### The mean nearest-neighbour distance of NiIBr (R3m) as a function of biaxial strain in the (0001) plane

This section determines the biaxial strain in the (0001) plane at which NiIBr (R3m) attains a mean nearest-neighbour distance of 2.6411 Å, within 0.0020 Å, using rev-vdW-DF2 calculations carried out in VASP. Calculations are available at -2, -1, 0, +1 and +2 % and at no other settings.

At 0 %, the starting point, the result is 2.6179 Å. With the current result too low, the next step follows from the fact that stretching a crystal usually moves its atoms apart. That step is +2 %, and its value is 2.6416 Å. With this result inside the tolerance, the search stops here, having taken two runs.